## Finding the biaxial strain in the (0001) plane that gives Pb4TeSe2S (R3m) a chosen in-plane stress

The aim is to find the biaxial strain in the (0001) plane at which Pb4TeSe2S (R3m) has an in-plane stress of -0.55 GPa, to within 0.07 GPa. Each trial setting is calculated with PBE using VASP 6.6.1. Runs are available at -1, -0.5, +0.5 and +1 % and at no other settings.

We begin at +0.5 % and obtain 0.34 GPa.

The value obtained so far is too high. Since more stretching needs more tensile stress, the next run uses -1 %, which gives -0.70 GPa.

With the target between the values at -1 % and +0.5 %, the next setting is -0.5 %, inside that range, and it yields -0.35 GPa.

We therefore have to stop without a setting that meets the target. The results for -1 % and -0.5 % bracket the target of -0.55 GPa, but both miss the tolerance. -1 % comes closest, giving -0.70 GPa. A straight line between the two results crosses the target at about -0.79 %.